# Finding the biaxial strain in the (001) plane at which ZrTiO4 (Cmmm) reaches a target band gap

Target: a band gap of 3.46 eV ± 0.01 eV for ZrTiO4 (Cmmm). Runs with G0W0@PBEsol in VASP vary the biaxial strain in the (001) plane until the target is met. The crystal structures come from an earlier relaxation with PBE. Runs are possible only at -2, -1, 0, +1 and +2 %.

Starting at 0 %, the calculation returns 3.49 eV. The value lies above the target, and a single point gives no direction. We therefore try +2 % and get 3.44 eV. The last two runs, joined by a straight line, point to about +1.2 %. The next run, at +1 %, the nearest available setting, gives 3.46 eV. This lies within the tolerance, so the search ends after three runs.